Screening crystals of space group P3m1 for a target net spin moment per atom

The question is which of 12 crystals of space group P3m1 has a net spin moment per atom of 1.298 μB, within 0.070 μB. The net spin moment per atom is calculated with r2SCAN in VASP 6.6.1, one candidate after the other. Structure relaxation was done with PBE prior to the calculations listed here.

For each candidate, the density of states near the Fermi level is known from earlier calculations. The table shows these values.

| candidate | DOS within 0.2 eV of the Fermi level (states/eV per atom) |
|---|---|
| Fe2Co7Ni | 0.740 |
| Co3Cu2 | 0.625 |
| HfTiCrN3 | 0.336 |
| Fe2Co7Pd | 0.802 |
| FeNi2Pt | 0.860 |
| MnFe2Co7 | 0.772 |
| Fe2Co7Pt | 0.828 |
| LaTiO3 | 0.417 |
| AlCoAg | 0.352 |
| FeCoPt | 0.828 |
| ZrTiNbO6 | 0.487 |
| ZrTiCrN3 | 0.343 |

The search relies on a rule for crystals of space group P3m1. From earlier results, those with a higher density of states near the Fermi level mostly show a larger net spin moment per atom.

1. First we calculate LaTiO3. The net spin moment per atom is 0.200 μB.
2. The result is below the target. Next is MnFe2Co7, whose density of states near the Fermi level is higher, at 0.772 states/eV per atom. It gives 2.096 μB.
3. The last two results give a linear estimate: a density of states near the Fermi level of about 0.623 states/eV per atom. Of the candidates left, Co3Cu2 is closest, at 0.625 states/eV per atom. It gives 1.093 μB.
4. Linear estimate: a density of states near the Fermi level of about 0.655 states/eV per atom. Nearest remaining candidate: Fe2Co7Ni (0.740 states/eV per atom). Result: 1.875 μB.

The search ends without a match. Based on the results so far and the search rule, the wanted crystal should have a density of states near the Fermi level between 0.625 states/eV per atom and 0.740 states/eV per atom. No untried candidate has a density of states near the Fermi level in that range. The closest result was for Co3Cu2, with 1.093 μB.